For Zr2Hf3C2N3 (Cm), we search for the biaxial strain in the (100) plane that gives a mean nearest-neighbour distance of 2.2606 Å within 0.0020 Å, using PET-OMAD-S in UPET. The data set contains runs at -3, -1.5, 0, +1.5 and +3 % only.

Starting at +3 %, the calculation gives 2.2724 Å. So far the result is too high. Because stretching a crystal usually moves its atoms apart, the next run uses +1.5 % and obtains 2.2683 Å. From a linear estimate through the last two points, the target lies near -1.3 %. We take -1.5 %, the nearest setting, and get 2.2448 Å. A straight line through the last two runs reaches the target at about +0.5 %. The nearest available setting is 0 %, which gives 2.2593 Å. This lies within the tolerance, so the search stops.

The following table records all runs from this section in the order they ran.

```
strain (%),mean nearest-neighbour distance (Å)
3,2.2724
1.5,2.2683
-1.5,2.2448
0,2.2593
```